A band gap of 2.68 eV, within 0.10 eV, is sought among 14 crystals of space group Pmmm that contain oxygen. The band gap of each candidate is obtained separately from an LAK calculation in VASP 6.6.1. The crystal structures used here had been relaxed beforehand with PBE.

For each candidate, the table gives the mean atomic mass, which is known in advance.

```json
[
  {"candidate": "HfTiWMoO8", "mean atomic mass (u)": 52.8},
  {"candidate": "HfTi3O8", "mean atomic mass (u)": 37.5},
  {"candidate": "Ir2RuWO8", "mean atomic mass (u)": 66.4},
  {"candidate": "V3WO8", "mean atomic mass (u)": 38.7},
  {"candidate": "Si2GeSnO8", "mean atomic mass (u)": 31.3},
  {"candidate": "Nb3WO8", "mean atomic mass (u)": 49.2},
  {"candidate": "Sr2Zr2Se3O3", "mean atomic mass (u)": 64.3},
  {"candidate": "SiGeO4", "mean atomic mass (u)": 27.5},
  {"candidate": "Si3GeO8", "mean atomic mass (u)": 23.7},
  {"candidate": "HfSiO4", "mean atomic mass (u)": 45.1},
  {"candidate": "CaCuSO", "mean atomic mass (u)": 37.9},
  {"candidate": "CaCuTeO", "mean atomic mass (u)": 61.8},
  {"candidate": "HfSn3O8", "mean atomic mass (u)": 55.2},
  {"candidate": "Sr2Zr2S3O3", "mean atomic mass (u)": 50.2}
]
```

Earlier results for crystals of space group Pmmm that contain oxygen point to a tendency for the band gap to be smaller when the mean atomic mass is higher, and the search makes use of this.

1. The search opens with Ir2RuWO8, for which the result is 0.00 eV.
2. To bring the result up, a crystal with a lower mean atomic mass is needed, and HfSiO4, with a mean atomic mass of 45.1 u, gives 2.67 eV.

This meets the target of 2.68 eV within the tolerance, so this crystal is the match, after two runs.